**WMoO6 (P4cc): setting the minimum direct gap by way of the biaxial strain in the (001) plane**

For WMoO6 (P4cc), where does the minimum direct gap hit 2.525 eV, to within 0.008 eV, as we vary the biaxial strain in the (001) plane? We find out with HSE06@PBE in GPAW 26.7.0. Before any of this, the structures had been relaxed with a different method, PBEsol. Now, runs can be done at -1, -0.5, 0, +0.5 and +1 %, but not at any other setting.

We start at +1 %, which gives 2.320 eV. An extreme setting was tried first, and its value is too low. The search therefore moves to the remaining side, starting with +0.5 %, which yields 2.416 eV. Following a straight line through the last two results lands us near -0.07 %. Running at the closest setting, 0 %, we get 2.462 eV. A straight line through the last two runs reaches the target at about -0.68 %. The nearest setting we can use is -0.5 %, and it gives 2.504 eV. We're heading in the right direction, just not far enough yet. Going on to -1 % gives 2.543 eV. Neither neighbouring setting does the job. The result for -1 % and the one for -0.5 % bracket the target of 2.525 eV, but both are outside the tolerance, so the search stops without a match. The nearer one is -1 %, at 2.543 eV, and interpolating linearly between them puts the target at about -0.77 %.